### Finding the biaxial strain in the (0001) plane that gives SiO2 (P3_121) a chosen minimum direct gap

The task is to find the biaxial strain in the (0001) plane at which the minimum direct gap of SiO2 (P3_121) reaches 5.953 eV, within 0.005 eV. Calculations with PBE in SIESTA 5.4.2 answer it. Only -1.5, -0.75, 0, +0.75 and +1.5 % can be used. Other settings are not available for runs.

The opening run uses -0.75 %. It yields 5.989 eV. The result lies above the target. A second setting is needed to see the trend. At -1.5 %, the value is 6.008 eV. A straight line through the last two runs reaches the target at about +0.67 %. The nearest available setting is +0.75 %. It gives 5.942 eV. The target falls between the values at -0.75 % and +0.75 %. The next run goes in between, at 0 %. The result is 5.969 eV. The search ends without a match. The results for 0 % and +0.75 % bracket 5.953 eV. No setting lies between them. Neither is close enough. The best is +0.75 %, which gives 5.942 eV. A line through both results crosses the target near +0.44 %.